# Finding the biaxial strain in the (001) plane that gives Zn3HgTe2Se2 (Pmm2) a chosen density

What biaxial strain in the (001) plane brings the density of Zn3HgTe2Se2 (Pmm2) to 6.310 g/cm³? We accept anything within 0.005 g/cm³ and find it with PBEsol calculations in GPAW 26.7.0. The settings we can run are -1, -0.5, 0, +0.5 and +1 %, and those are the only ones available to us.

Starting at -0.5 %, we get 6.361 g/cm³.

The value so far is too high. We know that stretching a crystal usually lowers its density, so the next setting should be on the side this points to. That is +0.5 %, and it gives 6.313 g/cm³.

This is close enough to 6.310 g/cm³, and we can stop after two runs.